In this protocol the biaxial strain in the (11-20) plane is varied until the band gap of Zn2Cd3Se5 (R3m), calculated with r2SCAN in VASP 6.6.1, matches 1.02 eV within 0.01 eV. Only the settings 0, +0.5, +1 and +1.5 % are admissible in the runs, which means that the search proceeds over these values alone.

The search opens with a run at +1.5 %, which gives 0.97 eV. The extreme setting used in the first run produced a value that was too low, which leaves only one side of the range open. The run with +0.5 % follows and gives 1.07 eV. From a straight line through the last two points, the target should lie at about +1.00 %. The closest setting that can be used is +1 %, which yields 1.02 eV. With this value inside the tolerance, the search is complete after three runs.

The complete sequence of runs, from the first to the last, is given in the following table.

| strain (%) | band gap (eV) |
|---|---|
| 1.5 | 0.97 |
| 0.5 | 1.07 |
| 1 | 1.02 |